At which biaxial strain in the (100) plane does the net spin moment per atom of NbCrMo2N4 (P2/m) reach 0.176 μB, within 0.004 μB? This section answers the question with PBE calculations in Quantum ESPRESSO. The set of allowed settings is limited to -1.5, 0, +1.5 and +3 %.

A first calculation at 0 % yields 0.080 μB. We are below the target, but one run cannot tell us the direction. A second run at +3 % gives 0.176 μB. This is within the tolerance, so the search ends after two runs.